To find a crystal with a minimum direct gap of 5.3 eV (within 0.2 eV) among 9 crystals with the zinc-blende structure, I ran MGGAC calculations in VASP, one candidate after another. The structures had already been relaxed with r2SCAN before any of these calculations.

The table below lists each candidate together with its mean atomic mass, known beforehand.

\begin{tabular}{lr}
\hline
candidate & mean atomic mass (u) \\
\hline
InP & 73 \\
BN & 12 \\
GaAs & 72 \\
SiC & 20 \\
GaN & 42 \\
InAs & 95 \\
AlP & 29 \\
BeTe & 68 \\
InSb & 118 \\
\hline
\end{tabular}

Earlier results for crystals with the zinc-blende structure show that those with a higher mean atomic mass mostly have a smaller minimum direct gap, and I used that to guide the choice.

For AlP, the first candidate, the minimum direct gap came out as 4.5 eV.

Since the result is below the target, I picked SiC, whose mean atomic mass is lower, at 20 u. It came out at 5.4 eV.

This crystal fits the target, so no further candidates needed checking.